Tuning the minimum direct gap of Si2GeSnO8 (Cmmm) through the biaxial strain in the (001) plane

To find the biaxial strain in the (001) plane at which Si2GeSnO8 (Cmmm) attains a minimum direct gap of 2.212 eV, within 0.020 eV, we performed a series of PBE calculations with GPAW. Since runs are possible only at -1.6, -0.8, 0, +0.8 and +1.6 %, the answer is restricted to these values.

We began at 0 %, where the calculation yields 2.171 eV. With the value below the target and only one run available, we probed the dependence with a calculation at +1.6 %, which gives 1.980 eV. Since the change went the wrong way, the following run was placed on the opposite side, at −1.6 %. It gives 2.401 eV. The results at −1.6 % and 0 % enclose the target, and a run at −0.8 %, between these two, gives 2.282 eV. The search closed without success. Of the two adjacent settings −0.8 % and 0 %, whose results enclose the target of 2.212 eV, 0 % comes nearer with 2.171 eV, but still lies outside the tolerance, as does the other. Interpolating linearly between them gives about −0.30 % for the target.